Which of 12 crystals that contain indium has a density of 4.254 g/cm³, within 0.300 g/cm³? The density is calculated with PET-OMat-S in UPET, one candidate at a time. The following table gives the mean atomic mass, already known, for every candidate.

```
candidate	mean atomic mass (u)
In2CuAu4Sn (Pmm2)	149.97
Al2InB5N8 (I-4m2)	20.93
Al3In3SbAs2P3 (Pm)	65.83
GaIn2As3 (Cc)	87.35
Sc2GaIn2N5 (R3m)	45.93
AlInAs2 (P-6m2)	72.91
Sc2GaInN4 (P2/m)	41.31
ZnIn2Te3Se (Cm)	108.11
Sc3Ga2InN6 (Cm)	39.43
Ga8In2Sb5As5 (Cm)	88.54
In3Cu4Au (P-6m2)	99.45
InAuPd2 (P4_2/mmc)	131.16
```

Among crystals that contain indium, those with a higher mean atomic mass have mostly been found to have a higher density as well. The choice is guided accordingly.

1. Starting with Sc2GaIn2N5, the result is 6.469 g/cm³.
2. The value exceeds the target. Next, Al2InB5N8 is chosen for its lower mean atomic mass (20.93 u), and 4.194 g/cm³ is obtained.

The crystal looked for is thus identified, its result matching the target of 4.254 g/cm³.